**Share of Ta replaced by Y required for a specified lattice parameter a in Ta (bcc)**

Objective: find the share of Ta replaced by Y at which the lattice parameter a of Ta (bcc) reaches 3.316 Å, within 0.001 Å. Method: r2SCAN calculations in the unnamed code. The accessible settings are limited to 0, 1.85, 3.12 and 6.25 %.

At 3.12 %, the first result is 3.320 Å. This is above the target. One run does not show which direction to go, so a second run is made at 6.25 %. It gives 3.337 Å. Drawing a straight line through the last two points puts the target near 2.4 %. The run at 1.85 %, the closest available setting, gives 3.314 Å. The results for the adjacent settings 1.85 % and 3.12 % enclose 3.316 Å, yet each lies outside the tolerance. The closest result belongs to 1.85 % and amounts to 3.314 Å. Joining the two results by a straight line gives an estimate of about 2.3 % for the target.